Which of 14 crystals of space group P3m1 has a mean nearest-neighbour distance of 1.8426 Å, within 0.0400 Å? The mean nearest-neighbour distance is calculated with r2SCAN in the unnamed code, one candidate at a time.

For each candidate, the mean atomic mass is already available:

| candidate | mean atomic mass (u) |
|---|---|
| Hf3Al2WC2 | 99.66 |
| Ti3Ta3Al2C4 | 65.70 |
| ZrTiWN3 | 60.83 |
| TiIn2Ag | 96.34 |
| Si7PbC8 | 31.24 |
| Si5Ge5Pb2 | 76.50 |
| KLaZnH6 | 27.72 |
| TaWMo2CN3 | 76.34 |
| AlGa3In2N6 | 45.82 |
| YGa2BN4 | 36.90 |
| MgHg2Te3 | 134.71 |
| WMoB | 96.87 |
| SrCdSnH2 | 64.15 |
| Y3Sc2InP6 | 54.77 |

The search relies on a trend seen in earlier results for crystals of space group P3m1. Those with a higher mean atomic mass mostly have a larger mean nearest-neighbour distance.

1. For a start, SrCdSnH2 is taken. Its mean nearest-neighbour distance is 2.0386 Å.
2. The value lies above the target, so the next candidate needs a lower mean atomic mass. AlGa3In2N6, with 45.82 u, gives 1.9575 Å.
3. That is too high, so the next candidate has a lower mean atomic mass: YGa2BN4, with 36.90 u. It gives 1.8386 Å.

That matches the target of 1.8426 Å, so this is the crystal sought. The search stops here.